We look for the biaxial strain in the (100) plane at which Si3Ge (P2/m) has a mean nearest-neighbour distance of 2.3571 Å, within 0.0020 Å, using r2SCAN in the unnamed code. Keep in mind that runs can be done only at -2.4, -1.6, -0.8 and 0 %.

Our first run is at −2.4 %. It yields 2.3331 Å. Our value is too low. It is known that stretching a crystal usually moves its atoms apart. Following that, we try −1.6 % and obtain 2.3454 Å. A straight line through the two latest results hits the target at about −0.84 %. The closest setting is −0.8 %, with a result of 2.3568 Å. This meets the target of 2.3571 Å within the tolerance, so no further runs are needed. In total the search took three runs.